The task in this entry is to find the pressure at which the minimum direct gap of Ti2SiSnO8 (Pmmm) comes to 1.833 eV, with a tolerance of 0.004 eV. I use r2SCAN in GPAW 26.7.0. I can only run calculations at the following settings: 0, 4, 8 and 16 GPa.

The run at 0 GPa comes first and gives 1.752 eV. I began at an extreme setting, and the value came out too low. That leaves the settings on a single side, and of these I take 8 GPa next. The result is 1.791 eV. A linear estimate from the last two runs puts the target near 16.6 GPa. I run at 16 GPa, the closest available setting, and get 1.833 eV. This result lies close enough to 1.833 eV, and the search ends after three runs.